Using VASP at the HSE06 level, we searched for the strain along [0001] under uniaxial stress giving Sc5GaN6 (P-6m2) a minimum direct gap of 2.45 eV, within 0.02 eV. The geometries used here come from an earlier relaxation with r2SCAN. We can carry out calculations at -1.5, 0, +1.5 and +3 %, and at no other settings.

The run at +3 % comes out at 2.29 eV. Starting from an extreme setting gave a value below the target. That leaves only the settings on one side, and +1.5 % comes next, at 2.45 eV. Close enough to 2.45 eV, so the search is complete.